This search goes through 15 crystals of three elements, calculating the Debye temperature of each in turn with SevenNet-l3i5 in SevenNet, until one reaches 470 K within 20 K.

Each candidate's mean nearest-neighbour distance, known from earlier calculations, is shown in the table.

| candidate | mean nearest-neighbour distance (Å) |
|---|---|
| ZrW2Si2 (I4/mmm) | 2.57 |
| B3AsP2 (Cmc2_1) | 1.98 |
| AlGaCo (half-Heusler) | 2.45 |
| InAg3Au (R3m) | 2.93 |
| Ni2PdPt (C2/m) | 2.62 |
| VMnO4 (Cmmm) | 1.93 |
| Hf3NbN4 (Pm-3m) | 2.26 |
| LuCo4P2 (P4_2/mnm) | 2.33 |
| GaInSe2 (P2/m) | 2.83 |
| TaV3B4 (P-1) | 2.03 |
| TaSbO5 (P1) | 1.95 |
| TiAlCo2 (P4/mmm) | 2.53 |
| MnCrSb2 (Pnnm) | 2.73 |
| Ta2Al3C4 (P6_3/mmc) | 2.06 |
| W3P2N (P-62c) | 2.35 |

Among crystals of three elements, earlier results show that a larger mean nearest-neighbour distance mostly goes with a lower Debye temperature, and the choice follows this.

First up: Ni2PdPt, with a Debye temperature of 312 K.

That is too low, so a crystal with a smaller mean nearest-neighbour distance is next: LuCo4P2, whose mean nearest-neighbour distance is 2.33 Å. It gives 402 K.

Linear estimate: a mean nearest-neighbour distance near 2.11 Å. The closest remaining candidate is Ta2Al3C4 at 2.06 Å, which yields 421 K.

With the value too low, TaSbO5 is tried next for its smaller mean nearest-neighbour distance of 1.95 Å. Result: 463 K.

That matches the target of 470 K, so this is the crystal the search was looking for. Total: four runs.